At which biaxial strain in the (0001) plane does the in-plane stress of GaBPN (P-6m2) come to 12.1 GPa, within 1.0 GPa? I tried to answer this with PBE+D3(BJ) calculations in VASP 6.6.1. The settings available to me were limited to -2.4, -1.2, +1.2 and +2.4 %.

I started at -1.2 % and got -7.3 GPa. So far the value was too low. It is well established that more stretching needs more tensile stress, so the next setting to try was +2.4 %, and it gave 12.0 GPa. Since this is within the tolerance, there was no need for another run.